Sought: the strain along a shortest lattice vector under uniaxial stress that gives ScBiTe2Se (single layer) an electron affinity of 4.76 eV ± 0.01 eV. Method: PBEsol. Program: VASP 6.6.1. Calculations are available only at 0, +1.2, +2.4 and +4.8 %.

At 0 %, the calculation yields 4.72 eV. Run 1 was placed at a boundary setting and returned a value below the target. All remaining candidates lie on one side of it. The next run, at +2.4 %, returned 4.77 eV. The deviation from the target 4.76 eV is within the tolerance, so the search stops here.